Calculations with r2SCAN in VASP were run on 14 crystals that contain tantalum, one at a time, to find one whose formation energy reached −0.4188 eV/atom within 0.0400 eV/atom. For each candidate the mean nearest-neighbour distance had been calculated before. The table gives these values.

| candidate | structure | mean nearest-neighbour distance (Å) |
|---|---|---|
| Ba2TaRuO6 | P4/mmm | 2.156 |
| Ta3V3B8 | Cm | 2.010 |
| TaNbS8 | P422 | 2.246 |
| TaVN2 | P-6 | 2.038 |
| Ta3Si4Ge2 | Fmm2 | 2.691 |
| TaWN2 | P4/mmm | 2.185 |
| Ta5MoN6 | P-6m2 | 2.218 |
| TaW2N3 | R32 | 2.202 |
| Ta5W2C7 | R-3m | 2.207 |
| TaWSi | Ima2 | 2.556 |
| TaAl10W | P312 | 2.750 |
| TiTaW2Si4 | Pmm2 | 2.558 |
| ZrTa2NiSi4 | Pm | 2.413 |
| TaNi6W | P-6m2 | 2.505 |

Earlier results for crystals that contain tantalum showed that those with a larger mean nearest-neighbour distance mostly had a higher formation energy. This guided the choice of candidates.

1. First candidate: TaW2N3. Its formation energy came out as −0.5641 eV/atom.
2. The last result was below the target. Next was TaNbS8, chosen for its larger mean nearest-neighbour distance of 2.246 Å, and it gave −0.6531 eV/atom.
3. Against the rule of thumb, the value for TaNbS8 moved further from the target. So the mean nearest-neighbour distance was not the only factor, and the search continued. To bring the value up toward the target, a larger mean nearest-neighbour distance was tried: ZrTa2NiSi4, at 2.413 Å, which gave −0.4461 eV/atom.

The value fell within the tolerance, so the search ended with this crystal.